Among 9 crystals that contain germanium, we searched for one with a minimum direct gap of 0.432 eV, within 0.080 eV, calculating one candidate at a time with GPAW at the PBEsol level. From earlier calculations, the mean nearest-neighbour distance is available for all candidates. These values are listed below.

```
candidate	mean nearest-neighbour distance (Å)
Si5Ge6Sn (C2)	2.4191
HfTi2GeO8 (Pmm2)	1.9385
Mg2GeO4 (P-3m1)	1.8640
Si9Ge (I-4)	2.3597
SiGeSn2O8 (Pm)	1.9036
Si9Ge (Cm)	2.3580
Si7Ge9 (Pm)	2.3900
HfTiGe2O8 (C2/m)	1.9303
ZrHf2GeO8 (Amm2)	1.9674
```

Earlier results for crystals that contain germanium show that those with a larger mean nearest-neighbour distance mostly have a smaller minimum direct gap. This guides the choice among the candidates.

A first calculation for Si9Ge (Cm) gives 0.818 eV. Being too high, this led us to a candidate with a larger mean nearest-neighbour distance, namely Si5Ge6Sn (2.4191 Å), for which the calculation gives 0.484 eV. This crystal is therefore the one that was looked for, and the search ends after two runs.